For Al2Ga2GeO8 (C2/m), the aim is a minimum direct gap of 3.088 eV, within 0.020 eV, and the pressure needed for it is sought through calculations with PBEsol in Quantum ESPRESSO 7.5. Runs could be performed at 0, 1.5, 3 and 6 GPa and at no other settings.

The search begins at 0 GPa, which gives 3.043 eV.

With the first run placed at the extreme end of the range and its result too low, the search could only move in one direction. 1.5 GPa was therefore tried next, giving 3.120 eV. For the neighbouring settings 0 GPa and 1.5 GPa, the results fall on either side of 3.088 eV and both lie outside the tolerance. 1.5 GPa is the closer, with 3.120 eV. A straight line between the two results meets the target at about 0.9 GPa.